Share of Zr replaced by Ti as a means to set the band gap of ZrO2 (P4_2/nmc)

The question is at which share of Zr replaced by Ti the band gap of ZrO2 (P4_2/nmc) reaches 3.137 eV, within 0.080 eV. Calculations with PBE in VASP answer it. Before these calculations, the structures were relaxed with PBEsol. Runs are available only at 0, 25, 50, 75 and 100 %.

The first setting is 100 %. It gives 2.430 eV. The opening run used the extreme setting at one end. Its result was too low. So the search moves inward to 50 %. This gives 3.175 eV. That is within the tolerance, so no further run is needed. By interpolation between the runs, 3.137 eV itself would lie at about 52.6 %.